Search over biaxial strain in the (0001) plane for a target effective hole mass of Ga4Se3S (P3m1)

This search looked for the biaxial strain in the (0001) plane that brought the effective hole mass of Ga4Se3S (P3m1) to 0.252 mₑ, within 0.006 mₑ, using PBE+D3(BJ) calculations in VASP. The settings open to the runs were limited to -2, -1, 0, +1 and +2 %.

The first run, at -1 %, gave 0.285 mₑ.

Since the result was too high and a single run did not show the direction, 0 % was tried next. The value there was 0.254 mₑ. That value was close enough to 0.252 mₑ, and the search stopped there, having taken two runs.